# Which strain along [0001] under uniaxial stress gives the wanted transverse strain for MgZn3O4 (P3m1)

For MgZn3O4 (P3m1), I need the strain along [0001] under uniaxial stress that brings the transverse strain to -0.36 %, within 0.06 %. The runs use PET-MAD-S 1.6 in UPET. Only -2, -1, +1 and +2 % can be computed, so I stay with those.

I begin with -2 % and get 0.64 %.

The value so far is too high. Since a crystal that is stretched in one direction usually shrinks across it, I moved to +1 %, which gave -0.32 %.

That meets the target of -0.36 %, and I end the search.